Determination of the strain along [001] under uniaxial stress that sets the volume per atom of CsPbBr3 (cubic perovskite)

Target: a volume per atom of 39.2 Å³ for CsPbBr3 (cubic perovskite), within 0.1 Å³. Parameter: strain along [001] under uniaxial stress. Method: PBEsol in SIESTA. Only the settings -4.5, -3, -1.5 and 0 % can be run.

A first calculation at 0 % yields 39.6 Å³.

Given that the present value is too high and that stretching a crystal usually gives it more volume, the appropriate next setting is -3 %. It gives 38.7 Å³.

A linear estimate from the last two points puts the target near -1.3 %. The run at -1.5 %, the closest available setting, gives 39.2 Å³.

This meets the target of 39.2 Å³ within the tolerance, and the search stops here.